I search for the strain along [11-20] under uniaxial stress that gives Zr2SiGeO8 (P3) a volume per atom of 25.219 Å³, within 0.020 Å³. The runs use rigid-ion Morse in LAMMPS. I can run the calculations at -1.5, -0.75, 0, +0.75 and +1.5 % and at no other settings.

The first result, at 0 %, is 25.391 Å³. At this point the result is too high, and stretching a crystal usually gives it more volume. That points to -0.75 %, and the run there gives 25.313 Å³. A straight line through the last two results points to about -1.65 %. I run -1.5 %, the closest setting available, and it gives 25.217 Å³. It falls within the tolerance, which ends the search after three runs.

You can find every run from above in this table, kept in the order in which I made them.

| strain (%) | volume per atom (Å³) |
|---|---|
| 0 | 25.391 |
| -0.75 | 25.313 |
| -1.5 | 25.217 |